Target density for BP (zinc blende): search over the strain along [111] under uniaxial stress

This page records a search for the strain along [111] under uniaxial stress that gives BP (zinc blende) a density of 3.12 g/cm³, within 0.01 g/cm³. All runs were made with PBEsol in Quantum ESPRESSO. Runs may be carried out at -4.5, -3, -1.5 and 0 %, and at no other settings.

The first run is made at -1.5 %, and 3.04 g/cm³ is obtained. It is known that stretching a crystal usually lowers its density. With the current value too low, the search was therefore moved to -4.5 %, which gave 3.11 g/cm³. With this, the target of 3.12 g/cm³ is met within the tolerance, and the search is ended.